**Which of the crystals that contain lithium has the wanted shear modulus**

SevenNet-l3i5 calculations in SevenNet are used to find, among 16 crystals that contain lithium, one with a shear modulus of 39 GPa. A result within 2 GPa counts as a match. Candidates are calculated one by one. Earlier calculations provide these values of the mean nearest-neighbour distance:

| candidate | structure | mean nearest-neighbour distance (Å) |
|---|---|---|
| Li16Sb2N8O | R-3 | 2.0261 |
| Li12AgHg3 | Pm-3m | 2.8111 |
| Li2Lu | cubic Laves | 3.0294 |
| Li2Zn2AgAu | P-6m2 | 2.6089 |
| BaSrLiReO6 | F-43m | 2.1219 |
| LiRePb2O6 | Fm-3m | 2.1124 |
| Li5Bi | R32 | 3.0404 |
| Li4ZrS3O | Cmc2_1 | 2.1821 |
| Sr3LiSbO6 | R-3c | 2.1742 |
| Sr2LiAuO4 | P4/mmm | 2.2040 |
| NaLiAl2S4 | P3m1 | 2.2858 |
| LiTi2O3 | P-3m1 | 2.0990 |
| Li2NbPO6 | R3 | 1.8273 |
| Li3AgH4F8 | R-3m | 1.4071 |
| LiPd | CsCl type | 2.6000 |
| LiScNbS4 | P2/m | 2.5250 |

For crystals that contain lithium, the shear modulus mostly falls as the mean nearest-neighbour distance rises. Earlier results show this. The choice of the next candidate follows it.

The search starts with Li5Bi. The result is 8 GPa.

This is too low. A crystal with a smaller mean nearest-neighbour distance is next: NaLiAl2S4, with 2.2858 Å. It gives 14 GPa.

Too low. Li2NbPO6 is chosen next for its smaller mean nearest-neighbour distance of 1.8273 Å. The result is 38 GPa.

The crystal meets the target. No further candidates are needed.